# Finding the pressure that gives Ca2ZnCl2O2 (I4/mmm) the mean nearest-neighbour distance we want

We want the pressure at which the mean nearest-neighbour distance of Ca2ZnCl2O2 (I4/mmm) reaches 2.2127 Å, within 0.0040 Å, and we find it with PBEsol+D3 calculations in SIESTA. The runs are limited to 0, 5, 10 and 15 GPa, and nothing in between.

We start at 5 GPa and get 2.2630 Å.

Right now we are too high. Here the physics helps: pressure usually brings the atoms closer together. That points us to 10 GPa, which gives 2.2344 Å.

A straight line through our last two results says about 13.8 GPa. We pick 15 GPa, the setting nearest to it, and get 2.2102 Å.

Close enough: the result sits within the tolerance, so the search ends here.